# Which of the crystals that contain aluminium reaches the target band gap

We ask which of 13 crystals that contain aluminium has a band gap of 0.63 eV, within 0.10 eV, and calculate the band gap one candidate at a time with PW91 in FLEUR. We take the crystal structures as relaxed with PBE and do not relax them again. We start from the mean atomic mass, which the table gives for each candidate.

\begin{tabular}{lrr}
\hline
candidate & structure & mean atomic mass (u) \\
\hline
Al4P2S3 & P-6m2 & 30 \\
GaAl3N4 & P-43m & 26 \\
Al4AsPS3 & P-6m2 & 34 \\
AlRu2Mo & Heusler & 81 \\
Al3BiO6 & R3 & 39 \\
AlInCu2O4 & P-3m1 & 42 \\
TiTaAl2 & P4/mmm & 71 \\
AlGaO3 & R-3 & 29 \\
Al4GaP5 & I-4m2 & 33 \\
ScAl2InN4 & Cm & 34 \\
Al4Ni3Pt & P4/mmm & 60 \\
Al4Ni3 & C2/m & 41 \\
AlIn3Cd2O8 & R-3m & 52 \\
\hline
\end{tabular}

The choice follows a trend in earlier results for crystals that contain aluminium: a higher mean atomic mass usually comes with a smaller band gap. We begin with Al4GaP5, which gives 1.64 eV. Since the value lies above the target, we choose a higher mean atomic mass and calculate AlInCu2O4 (42 u), which gives 0.60 eV. That matches the target of 0.63 eV, and the search stops after two runs.